For 8 crystals of space group R3, the effective hole mass is calculated successively with revPBE in GPAW until one is found with a value of 1.146 mₑ, within 0.050 mₑ. Structural relaxation preceded these calculations and was performed with PBEsol. The table below lists the band gap of every candidate, taken from earlier calculations.

```
candidate,band gap (eV)
InFe3O6,0.5
Sc3BiO6,3.1
Zn2GeSnO6,1.4
Sc2AlBiO6,2.6
Cd2GeSnO6,0.8
AlFe3O6,0.4
NaLiTiMoO6,2.4
Li2TiMoO6,2.6
```

In crystals of space group R3, a larger band gap has usually been associated with a larger effective hole mass. This observation, limited to crystals of space group R3, guides the order in which candidates are examined.

The initial candidate, InFe3O6, gives a value of 1.763 mₑ.

Since the value exceeds the target, the search turns to a crystal with a smaller band gap, namely AlFe3O6 (0.4 eV). The result is 1.157 mₑ.

Accordingly, this is the crystal sought, and no further candidates need to be examined.